The study seeks the biaxial strain in the (001) plane at which YInSiGeO7 (P1) has a mean nearest-neighbour distance of 1.781 Å, within 0.001 Å. We run PET-OMat-S+D3(BJ) in UPET 0.3.1 to find it. Runs are available at -1, 0, +1 and +2 % and at no other setting.

The first run, at +1 %, gives 1.785 Å.
It is known that stretching a crystal usually moves its atoms apart. As the present result is too high, the search continues with 0 % and finds 1.781 Å.
This falls inside the tolerance, and no further run is needed.